To find out which share of Se replaced by S brought the density of InCuSe2 (I-42d) to 5.7 g/cm³ (within 0.1 g/cm³), I did a series of calculations in the unnamed code with r2SCAN. The set of settings open to calculation was 0, 25, 50, 75 and 100 %, and nothing else.

My first run was at 25 %. It gave 5.5 g/cm³. This was too low. With only one result I could not tell which way to move, so the second run was at 75 %, giving 5.0 g/cm³. A straight line through the last two runs reached the target at about 5 %. The nearest available setting was 0 %, which gave 5.7 g/cm³. That was within the tolerance of the target, so the search stopped there.